**Selecting from chlorine-doped crystals by substitution energy**

Which of 9 chlorine-doped crystals has a substitution energy of 4.1 eV, within 0.2 eV? The substitution energy is calculated with r2SCAN in VASP, one candidate at a time. The distance to the site's neighbours of the candidates, taken from earlier calculations, is listed below.

```
candidate  crystal structure                      defect  mean distance to neighbours (Å)
Na2Zn2O3            P4_32_12  Cl-doped, cell of 28 atoms                           2.3798
Zr2SnC              P6_3/mmc  Cl-doped, cell of 32 atoms                           2.5124
Zr3TiO8                I-42m  Cl-doped, cell of 24 atoms                           2.5887
AlCuSe2                I-42d  Cl-doped, cell of 32 atoms                           3.0157
Sc2SeO2               I4/mmm  Cl-doped, cell of 25 atoms                           3.3421
PdTe               NiAs type  Cl-doped, cell of 32 atoms                           2.9011
AlF3                    R-3c  Cl-doped, cell of 32 atoms                           2.1816
TaWO4                   Cmmm  Cl-doped, cell of 24 atoms                           2.3581
Zn3CdTeS3               P3m1  Cl-doped, cell of 32 atoms                           2.7040
```

In earlier results for chlorine-doped crystals, distance to the site's neighbours and substitution energy mostly move in opposite directions, a larger distance to the site's neighbours coming with lower values of substitution energy. The next candidate is chosen accordingly.

The first result, for Cl-doped Zr2SnC, is 1.7 eV. Too low. Moving to a smaller distance to the site's neighbours, the next candidate is Cl-doped AlF3 (2.1816 Å), which yields 4.1 eV. Being close enough to 4.1 eV, this crystal ends the search.